### Dependence of the transverse speed of sound of AlIn3O6 (R3) on share of In replaced by Ga

This section finds the share of In replaced by Ga giving AlIn3O6 (R3) a transverse speed of sound of 4.261 km/s, within 0.040 km/s, using PBEsol calculations in the unnamed code. No runs are provided outside the set 0, 33.3, 66.7 and 100 %.

The first run, at 33.3 %, gives 3.626 km/s.

Too low. To find the direction, the next run is made at 66.7 %, giving 3.809 km/s.

The previous step was too small. Going further, to 100 %, gives 4.273 km/s.

The result matches 4.261 km/s within the tolerance. The search ends after three runs.

For reference, the complete list of runs follows, ordered by time of execution.

\begin{tabular}{lr}
\hline
share replaced (\%) & transverse speed of sound (km/s) \\
\hline
33.3 & 3.626 \\
66.7 & 3.809 \\
100 & 4.273 \\
\hline
\end{tabular}